There are 10 crystals of space group Cm that contain nitrogen to choose from. We look for one with a band gap of 1.4 eV, within 0.1 eV, calculating one candidate at a time with PBE in CP2K.

Earlier calculations give the mean nearest-neighbour distance of every candidate. These values are collected in the following table.

| candidate | mean nearest-neighbour distance (Å) |
|---|---|
| Al3In2Sb2N3 | 2.1236 |
| TiSiN2O | 1.7310 |
| Al2GaInN4 | 1.9450 |
| WMoN2 | 2.1629 |
| Ta5NbC2N4 | 2.1006 |
| YGaN2 | 2.0409 |
| YSc3GaN5 | 2.1974 |
| TaNb3As2N2 | 2.3441 |
| YSc3InN5 | 2.2628 |
| AlBN2 | 1.5928 |

Among crystals of space group Cm that contain nitrogen, a larger mean nearest-neighbour distance has in earlier results mostly gone together with a smaller band gap. The search draws on this tendency. The first candidate is AlBN2. Its band gap comes out as 2.3 eV. The next candidate, TiSiN2O, has a larger mean nearest-neighbour distance of 1.7310 Å, since the last result was too high. It gives 2.0 eV. A straight line through the last two results puts the target at a mean nearest-neighbour distance of about 2.0074 Å. Among the remaining candidates, YGaN2 comes nearest with 2.0409 Å, and it gives 1.5 eV. With this result the target is met within the tolerance. This crystal is the answer, and the search took three runs.